### Screening films that contain oxygen for ionisation energy

Calculations with vdW-DF-cx in SIESTA 5.4.2, carried out for one candidate at a time, are used to find which of 12 films that contain oxygen has an ionisation energy of 4.84 eV within 0.10 eV.

Each candidate's mean nearest-neighbour distance has been determined in earlier calculations. The values are as follows.

| candidate | crystal structure | film | mean nearest-neighbour distance (Å) |
|---|---|---|---|
| ZnO(001) | rock salt | 14.9 Å | 2.1302 |
| SnO2(001) | rutile | 6.4 Å | 2.0271 |
| ZnWO4(010) | P2/c | 5.8 Å | 1.8605 |
| InGaZnO4(11-20) | R3m | 8.2 Å | 1.9653 |
| KCaCO3F(11-20) | P-6m2 | 12.9 Å | 1.7806 |
| MgO(001) | rock salt | 10.5 Å | 2.1241 |
| Ba2SnO4(001) | I4/mmm | 6.6 Å | 2.3045 |
| GeO2(100) | P4_32_12 | 7.5 Å | 1.7743 |
| TiO2(100) | C2/m | 17.6 Å | 1.8519 |
| Li2O(111) | antifluorite | 13.4 Å | 2.0341 |
| InCuO2(11-20) | R3m | 7.0 Å | 1.9836 |
| SiGeO4(010) | Cmmm | 12.4 Å | 1.8111 |

In earlier work on films that contain oxygen, crystals with a larger mean nearest-neighbour distance were mostly found to have a lower ionisation energy. The search uses this tendency to select candidates.

Ba2SnO4(001) is taken first and gives 3.36 eV. As the result falls short of the target, the next candidate has a smaller mean nearest-neighbour distance. This is ZnO(001), at 2.1302 Å, which gives 4.89 eV. The result matches the target of 4.84 eV within the tolerance, so this is the crystal that was looked for.